We look for the strain along [110] under uniaxial stress that brings the volume per atom of InTe (rock salt) to 29.43 Å³ (tolerance 0.02 Å³), calculating with r2SCAN+D3(BJ) in GPAW. Runs are restricted to -2, -1, 0, +1 and +2 %, and no other settings can be requested.

The first run, at 0 %, gives 29.35 Å³. The value so far is too low. Since stretching a crystal usually gives it more volume, the next setting is +2 %, which gives 29.53 Å³. A linear estimate from the last two points puts the target near +0.9 %. We run at +1 %, the closest setting, and get 29.44 Å³. This matches the target of 29.43 Å³ within tolerance. The search stops after three runs.